Using PBEsol in GPAW 26.7.0, I searched for the pressure at which SiBi12O20 (I23) has a minimum direct gap of 2.58 eV, to within 0.01 eV. The available runs cover 0, 3, 6 and 9 GPa and nothing in between.

The first run, at 9 GPa, gives 2.55 eV. My first run used a setting at one end of the available range, and the value came out too low. That left only the settings on one side. I ran 6 GPa next, and it gave 2.58 eV. This result meets the target within the tolerance, and two runs were enough.